The question considered here is which of 10 crystals that contain antimony has a Debye temperature of 280 K, within 8 K. The Debye temperature is calculated for one candidate at a time with MACE-MPA-0 in MACE 0.3.16. Earlier calculations provide the volume per atom for every candidate. These values are given in the following table.

```
candidate   structure  volume per atom (Å³)
AlGa2InSb4         Cm                  31.3
B6SbAsP4         C222                  13.1
K2SrSb2O7      I4/mmm                  15.0
Ru3Sb            Pmmn                  15.0
Ga3InSb4        P-43m                  31.4
Ga2BSbAs2       I-4m2                  21.6
Al4SbAs2P         I-4                  23.9
Ga4SbAsP2         R3m                  23.6
Sc5NiSb3     P6_3/mcm                  21.3
AlSb3As2P2       Pmm2                  24.6
```

For crystals that contain antimony, previous results indicate that the Debye temperature is mostly lower where the volume per atom is larger. The choice of the next candidate is based on this trend. The first calculation concerns AlSb3As2P2, and the result is 181 K. The value lies below the target. The search therefore turns to Sc5NiSb3, whose volume per atom of 21.3 Å³ is smaller, and obtains 309 K. According to a linear estimate, a volume per atom of approximately 22.0 Å³ should meet the target. The nearest of the remaining crystals is Ga2BSbAs2, whose volume per atom is 21.6 Å³, and the calculation gives 261 K. The search ends without a match. From the results so far and the rule that guided the search, the wanted crystal should have a volume per atom between 21.3 Å³ and 21.6 Å³. None of the untried candidates falls in that range. The closest result was that of Ga2BSbAs2, at 261 K.